**Which of the crystals that contain oxygen has the static permittivity I want?**

Among 8 crystals that contain oxygen I want to find one with a static permittivity of 6.68, within 0.50. The static permittivity is computed with PBEsol in VASP for one candidate after another.

Earlier calculations give me the band gap for each candidate, as follows.

```
candidate	band gap (eV)
Li2PNO2 (Cmc2_1)	5.7
Li4H8Br3ClO4 (Pm)	4.5
LuAlO3 (P3m1)	3.0
ZnGa2O4 (spinel)	2.5
YScV2O8 (I-4)	2.4
BaWO4 (I4_1/a)	4.6
WSO6 (P4mm)	1.3
KLiNb2O6 (C2)	3.6
```

For crystals that contain oxygen, I know from earlier results that the static permittivity mostly falls as the band gap rises. Where I need a lower static permittivity, I pick a candidate whose band gap is larger.

My first choice is Li4H8Br3ClO4, with a result of 8.79.

Too high, then. I move to BaWO4, whose band gap is larger at 4.6 eV, and get 9.36.

The rule of thumb does not hold for BaWO4, whose result moved away from the target. Evidently the band gap is not everything. The search goes on. Since the value lies above the target, I choose a crystal with a larger band gap. This is Li2PNO2 (5.7 eV), which gives 6.50.

That meets the target 6.68 within the tolerance, so the search ends with this crystal.